Which of 9 crystals of space group R3 has an effective hole mass of 0.658 mₑ, within 0.050 mₑ? To answer this, the effective hole mass was calculated one candidate at a time using r2SCAN+D4 in the unnamed plane-wave code. The table below gives the band gap for each candidate, taken from earlier calculations.

```
candidate   band gap (eV)
K3SI                  2.2
SiBPN4                4.8
Li3SI                 4.1
Ag3SI                 1.0
Mg5ZnSe6              3.1
AlGa4InAs6            0.9
AlGa4InP6             1.7
AlGa4InN6             2.2
AlGa3O6               4.3
```

Earlier results for crystals of space group R3 show that those with a larger band gap mostly also have a larger effective hole mass, and this trend was used to guide the choice of candidates.

The first candidate is Mg5ZnSe6, whose effective hole mass comes out as 0.565 mₑ. Since the result is too low, I chose a crystal with a larger band gap next, namely AlGa3O6 (4.3 eV), and it gives 1.491 mₑ. Since the result is too high, I chose a crystal with a smaller band gap next, namely Li3SI (4.1 eV), and it gives 0.771 mₑ. This brings the search to an end without a result. The computed values and the rule behind the search point to a band gap from 3.1 eV to 4.1 eV for the crystal we want, and the list of untried candidates contains nothing in that window. The closest we came was Mg5ZnSe6, at 0.565 mₑ.